Which of the 10 crystals that contain aluminium reaches a band gap of 5.8 eV, within 0.2 eV? To answer this, HSE06@PBE calculations in GPAW are run for one candidate at a time. Relaxation of the crystal structures had been done beforehand with r2SCAN.

Known in advance, the mean atomic mass of the candidates is shown below.

```
candidate         mean atomic mass (u)
Al2PO5 (P-1)                     20.62
AlGa3Sb4 (Amm2)                  90.40
LuAl3O6 (R3)                     35.19
AlGa2AsP2 (P3m1)                 50.55
AlBiO3 (R3m)                     56.79
AlP (wurtzite)                   28.98
NaAlSiO4 (P6_3)                  20.29
Al2O3 (C2/m)                     20.39
LaAl2BiO6 (R32)                  49.78
Al5In3P8 (P3m1)                  45.45
```

Among crystals that contain aluminium, a higher mean atomic mass has mostly gone with a smaller band gap in earlier results. The choice of candidates follows this trend. A first calculation, for Al5In3P8, yields a band gap of 1.9 eV. The value lies below the target, so the search turns to a lower mean atomic mass and takes NaAlSiO4, at 20.29 u. This gives 5.8 eV. That value lies close enough to 5.8 eV, and this crystal ends the search after two runs.